The ionisation energy of 8 sheets that contain mercury is not yet known. One with 6.94 eV, within 0.06 eV, is wanted. They are calculated one at a time with HSE06 in VASP. The structures were relaxed with PBE before these calculations.

The table below gives the band gap of each candidate, taken from earlier calculations.

```
candidate  band gap (eV)
Hg2SnBr6             2.4
CdHgBr4              3.2
ZnHgI4               2.9
HgSnBr6              2.9
CdHgI4               2.2
CdHgCl4              4.0
ZnHgCl4              3.8
ZnHgBr4              3.2
```

Among sheets that contain mercury, those with a larger band gap mostly have a higher ionisation energy. Earlier results show this. The search uses it. First comes HgSnBr6, with an ionisation energy of 7.91 eV. This is above the target. A candidate with a smaller band gap is needed, and CdHgI4 (2.2 eV) is chosen. It gives 6.93 eV. This is the crystal sought. The search took two runs.